## Isotopically pure lattice thermal conductivity at 300 K of MoS2 (P6_3/mmc) as a function of strain along [1-100] under uniaxial stress

Calculations with PET-OMat-S+D3(BJ) in UPET are used to find the strain along [1-100] under uniaxial stress at which the isotopically pure lattice thermal conductivity at 300 K of MoS2 (P6_3/mmc) comes to 76.1 W/(m K), allowing a deviation of 0.2 W/(m K). The available settings are restricted to -3, -2, -1 and 0 %, and no intermediate values can be computed.

The initial run is made at -1 %. It gives 74.4 W/(m K). The result lies below the target. To establish which way to move, a second run is made at -3 %, yielding 77.6 W/(m K).

Drawing a straight line through the two most recent results, one expects the target at roughly -2.1 %. At -2 %, the nearest setting to this, the value is 76.0 W/(m K). It agrees with the target of 76.1 W/(m K) within the tolerance, which concludes the search.